Selecting a crystal with a target volume per atom from crystals that contain potassium

Among 15 crystals that contain potassium, the search is for a crystal with a volume per atom of 17.34 Å³, within 0.30 Å³, and the candidates are taken one by one and calculated with PBE+U using VASP.

Each candidate's mean atomic mass is available beforehand and is given in the following table.

\begin{tabular}{lrr}
\hline
candidate & structure & mean atomic mass (u) \\
\hline
KMnBe3F9 & P-6c2 & 20.86 \\
Rb2KNiF6 & P-1 & 38.27 \\
K2Na3NiO4 & Pmn2\_1 & 26.99 \\
KFeW2O8 & P-3m1 & 49.22 \\
KNa2CrO3 & P4\_2/mnm & 26.44 \\
K2SrCo2F8 & R-3m & 33.51 \\
RbKCoO2 & P2\_12\_12\_1 & 43.10 \\
CsKCrF5 & Cmcm & 39.87 \\
K6V6NiO14 & R-3 & 30.48 \\
K2FeGe2O6 & C222\_1 & 34.12 \\
KNiN3O9 & P-6c2 & 20.27 \\
KMnF5 & Cmce & 27.00 \\
K2Mn4O9 & P4\_2/m & 29.46 \\
K6TiV2F18 & P-3m1 & 26.90 \\
RbK2VO3 & P2\_13 & 37.51 \\
\hline
\end{tabular}

Previous results for crystals that contain potassium suggest a common trend: where the mean atomic mass is higher, the volume per atom is mostly larger as well, and the search draws on this. The search begins with Rb2KNiF6, whose volume per atom comes out as 17.76 Å³. The result lies above the target, so the next candidate should have a lower mean atomic mass. This is RbK2VO3, whose mean atomic mass is 37.51 u, and it yields 24.09 Å³. The outcome for RbK2VO3 goes against the rule of thumb, since it lies further from the target, and so the mean atomic mass cannot be all that matters. The search carries on. Because the value exceeds the target, KNiN3O9 is tried next, since its mean atomic mass of 20.27 u is lower. It returns 14.18 Å³. A linear estimate based on the last two results suggests a mean atomic mass of about 25.77 u. Of the remaining crystals, KNa2CrO3 (26.44 u) lies nearest to this, and its result is 16.43 Å³. A straight line through the last two results puts the target at a mean atomic mass of about 28.94 u. Among the remaining candidates, K2Mn4O9 comes nearest, with 29.46 u, and it gives 15.94 Å³. This result for K2Mn4O9 departs from the expected trend and moves away from the target, a sign that other factors besides the mean atomic mass play a part. The search is therefore continued. With the value too low, the next choice is K2SrCo2F8, which has a higher mean atomic mass of 33.51 u and gives 17.52 Å³. It follows that this is the crystal being looked for, found after six runs.